**Matching a wanted formation energy within a set of crystals of space group I4_1/amd**

Using the unnamed code with PBEsol, we calculate the formation energy of 8 crystals of space group I4_1/amd one at a time, until one reaches −0.867 eV/atom within 0.020 eV/atom. We already know the mean atomic mass of each crystal, and the table gives these values.

| candidate | mean atomic mass (u) |
|---|---|
| NiAg | 83.3 |
| ZrTiC2 | 40.8 |
| CsSeO4 | 46.0 |
| ZnCu2O4 | 36.6 |
| ZnAg2O4 | 49.3 |
| ScVO4 | 26.6 |
| TaB2 | 67.5 |
| ZnAu2O4 | 74.8 |

Among crystals of space group I4_1/amd, a higher mean atomic mass has mostly gone together with a higher formation energy in earlier results. This helps us decide which candidate to try next. For ScVO4, the first crystal we calculate, the formation energy is −2.953 eV/atom. We are below the target, and a crystal with a higher mean atomic mass comes next: ZnAu2O4, at 74.8 u. Its result is −0.451 eV/atom. A linear estimate gives a mean atomic mass of about 66.8 u. Among the remaining candidates, TaB2 comes closest at 67.5 u. It gives −0.705 eV/atom. We are above the target, and a crystal with a lower mean atomic mass comes next: CsSeO4, at 46.0 u. Its result is −0.879 eV/atom. This is close enough to the target, so we have found the crystal in question.